The task is set for AlIn2SbP2 (Imm2). At which biaxial strain in the (001) plane does its density come to 4.645 g/cm³, within 0.010 g/cm³? Calculations with WC in SIESTA 5.4.2 are used to answer this. Runs are possible only at -3, -2, -1 and 0 %.

The starting point is 0 %. There, 4.532 g/cm³ is found. The present value is too low. The side to search is set by a known relation: stretching a crystal usually lowers its density. Accordingly -2 % is used. It yields 4.620 g/cm³. A straight line through the last two runs reaches the target at about -2.6 %. The nearest available setting is -3 %. It gives 4.668 g/cm³. No setting meets the tolerance. The target of 4.645 g/cm³ lies between the results of -3 % and -2 %, which are neighbours among the available settings. Neither result is close enough. The nearest is obtained with -3 %, at 4.668 g/cm³. A straight line between the two results reaches the target at about -2.5 %.

All runs described above are listed below in the order in which they were made.

```
strain (%)  density (g/cm³)
0                     4.532
-2                    4.620
-3                    4.668
```